The task was to set the biaxial strain in the (111) plane so that SiC (zinc blende) had a density of 3.243 g/cm³, within 0.004 g/cm³. Calculations with PBEsol in VASP answered it. The available settings were -0.5, 0, +0.5 and +1 %. No others could be used.

The first run was at 0 %. It gave 3.215 g/cm³.

We had a value that was too low. The physics was clear: stretching a crystal usually lowers its density. So -0.5 % came next. Its result was 3.244 g/cm³.

The result was close enough to the target of 3.243 g/cm³. The search ended after two runs.

By interpolation, exactly 3.243 g/cm³ corresponded to about -0.483 %.